Calculations with LDA in CP2K are used to find out at which pressure the density of Si2GeSn3N8 (Pm) equals 5.500 g/cm³, to within 0.010 g/cm³. The set of settings for which runs can be carried out is fixed to 0, 2, 4 and 6 GPa.

The first run, at 4 GPa, gives 5.581 g/cm³. A result that is too high can be corrected with a known relation, namely that pressure raises the density. Following it, the search continues at 0 GPa, which gives 5.426 g/cm³. A straight line through the last two runs reaches the target at about 1.9 GPa. The nearest available setting is 2 GPa, which gives 5.504 g/cm³. This value matches 5.500 g/cm³ within the tolerance, which ends the search.